Finding the pressure that gives LaZn2 (P6/mmm) a set density of states near the Fermi level

Which pressure gives LaZn2 (P6/mmm) a density of states near the Fermi level of 0.750 states/eV per atom, within 0.006 states/eV per atom? Runs with PBEsol in the unnamed plane-wave code settle it. You can run the calculation at 0, 1, 2, 3 and 4 GPa, but at no other setting.

At 0 GPa, the first result is 0.825 states/eV per atom.

Since the first run, at an extreme setting, came out too high, the search can only move in one direction. 2 GPa is next and yields 0.754 states/eV per atom.

The result is close enough to 0.750 states/eV per atom, and the search ends here.